Pressure as a means of setting the mean nearest-neighbour distance of NbSiC2 (P6_3mc)

This section determines the pressure at which NbSiC2 (P6_3mc) attains a mean nearest-neighbour distance of 1.922 Å, within 0.003 Å, using PBEsol calculations carried out in VASP. Calculations are available at 0, 5, 10 and 20 GPa and at no other settings.

The first run, at 0 GPa, gives 1.954 Å.
The value so far is too high. Since pressure usually brings the atoms closer together, the next setting is 5 GPa, which gives 1.937 Å.
Drawing a straight line through the two latest points, one expects the target at roughly 9.4 GPa. At 10 GPa, the nearest setting available, the calculation gives 1.923 Å.
With this result inside the tolerance, the search stops here, having taken three runs.